Runs with PBEsol in GPAW determine at which strain along [001] under uniaxial stress the basal-plane lattice thermal conductivity at 300 K of AlB2AsP2 (I-4m2) comes to 127.3 W/(m K), within 0.2 W/(m K). The available settings are limited to 0, +0.5, +1 and +1.5 %.

The search starts at 0 %, with a result of 131.9 W/(m K). Run one, at the limit of the range, gave too high a value, which leaves the settings on one side. Of these, +0.5 % is next and yields 130.3 W/(m K). By a straight line through the last two runs, the target lies near +1.44 %. At +1.5 %, the nearest available setting, the result is 127.2 W/(m K). This is within the tolerance. The search is complete after three runs.